**Debye temperature of HfNiSn (half-Heusler) as a function of share of Hf replaced by Ti**

For HfNiSn (half-Heusler), we searched for the share of Hf replaced by Ti at which the Debye temperature equals 337 K to within 4 K, using PET-OMAD-S as implemented in UPET. Runs could be performed only at 0, 25, 50, 75 and 100 %.

At 0 %, the first calculation yields 321 K.

Because the first run was made at an extreme setting and its value came out too low, the search can move in one direction only. With 50 %, the result is 351 K.

The linear estimate based on the last two runs is about 27 %. At 25 %, the nearest setting available, the result is 334 K.

This is within the tolerance, so the search is complete.